## Selecting from crystals that contain sodium by shear modulus

The question here is which of 11 crystals that contain sodium has a shear modulus of 27 GPa, within 3 GPa. The shear modulus is calculated one candidate at a time with MACE-MPA-0+D3(BJ) in MACE. Previous calculations have established the volume per atom of each candidate. These values are collected here.

```
candidate	structure	volume per atom (Å³)
NaLiCr2F8	Immm	12.28
Na2Sb2Te3Se	Pm	28.87
NaLiS2	P-6m2	18.42
Na2TaNbO6	P4/mmm	12.57
NaTiCuN2	P-4m2	13.83
NaSbTeSe	P2/m	27.78
Na4BrCl3	I4/mmm	22.83
NaLiS2	P-3m1	18.45
NaLiTa2O6	R3	11.40
KNa5Sb2O8	P2	12.89
Na4Zn2GeSnO8	P-1	11.08
```

For crystals that contain sodium, previous results indicate that the shear modulus is mostly lower where the volume per atom is larger. This trend is used to choose candidates.

1. The first candidate is KNa5Sb2O8, and its shear modulus comes out as 39 GPa.
2. This is too high, so a crystal with a larger volume per atom is next: NaTiCuN2, whose volume per atom is 13.83 Å³. It gives 26 GPa.

The search is complete after two runs, with this crystal as the result.